### Which of the crystals of space group P-1 has the formation energy I am after

I am searching 13 crystals of space group P-1 for a formation energy of −0.56 eV/atom, within 0.08 eV/atom, calculating one candidate at a time with PBEsol in VASP.

Listing the volume per atom of each candidate, taken from calculations done before:

| candidate | volume per atom (Å³) |
|---|---|
| Pt2Te3Se | 23.2 |
| Li4SiO4 | 9.2 |
| Li4GeO4 | 9.8 |
| Hf2N2O | 12.3 |
| ZrTa8Nb | 18.0 |
| RbIn2AgBr8 | 30.8 |
| Cr2WMoSi8 | 12.5 |
| Li4SnO4 | 10.4 |
| CuH2SO5 | 9.9 |
| K4TiO4 | 18.7 |
| ZrHf3O8 | 11.4 |
| Li4V2WMoO8 | 8.5 |
| RuP4 | 15.3 |

Previous results for crystals of space group P-1 link a larger volume per atom with a higher formation energy in most cases, and I choose the next candidate with that in mind. I started with ZrTa8Nb and got 0.05 eV/atom. The result is above the target, so I picked RuP4, with a smaller volume per atom of 15.3 Å³. Result: −0.52 eV/atom. Close enough to −0.56 eV/atom. This is the one.